To find a crystal with an effective electron mass of 0.93 mₑ, within 0.07 mₑ, among 12 crystals that contain oxygen, the candidates are calculated successively with PBE in VASP 6.6.1. The band gap of each candidate is known from earlier calculations and is listed below.

\begin{tabular}{lrr}
\hline
candidate & structure & band gap (eV) \\
\hline
ZrHf2SnO8 & Amm2 & 2.961 \\
NaHf2BiO6 & P4mm & 2.763 \\
BaSc2SnO6 & R3 & 2.895 \\
La2ZrPbO6 & R-3 & 2.617 \\
ScZnInO4 & R3m & 1.726 \\
MgTeO & R3 & 0.424 \\
Y2TaBiO7 & Imma & 2.177 \\
Sc3Zn2InO8 & Cm & 2.228 \\
Cs2BiAsO4 & C2 & 2.301 \\
MgZn4O5 & R-3m & 1.204 \\
Sc2Si2O7 & C2/m & 4.295 \\
Mg2TiSnO6 & R3 & 3.050 \\
\hline
\end{tabular}

In earlier results for crystals that contain oxygen, the band gap and the effective electron mass mostly rise together, those with a larger band gap having a larger effective electron mass. This serves as a guide to the choice.

The search begins with Sc2Si2O7, whose effective electron mass is calculated to be 2.06 mₑ. To lower the result, the search moves to a smaller band gap, selecting La2ZrPbO6 (2.617 eV). The value obtained is 2.25 mₑ. With La2ZrPbO6, the result moves away from the target, in contrast to what the rule of thumb suggests. Since the band gap is clearly not decisive by itself, the search is continued. Being too high, this value points to a crystal with a smaller band gap. MgTeO, with 0.424 eV, is calculated next and gives 0.49 mₑ. A straight line through the last two results places the target at a band gap of about 0.972 eV. Of the remaining candidates, MgZn4O5 comes closest, with 1.204 eV, and gives 0.20 mₑ. Against the expected tendency, MgZn4O5 lies further from the target than before. The band gap evidently does not determine the outcome on its own, and the search proceeds. Being too low, this value points to a crystal with a larger band gap. Sc3Zn2InO8, with 2.228 eV, is calculated next and gives 0.33 mₑ. Since the value falls short of the target, the next candidate should have a larger band gap. The choice falls on Cs2BiAsO4 (2.301 eV), which gives 0.89 mₑ. With this value, the crystal meets the target of 0.93 mₑ and the search is complete after six runs.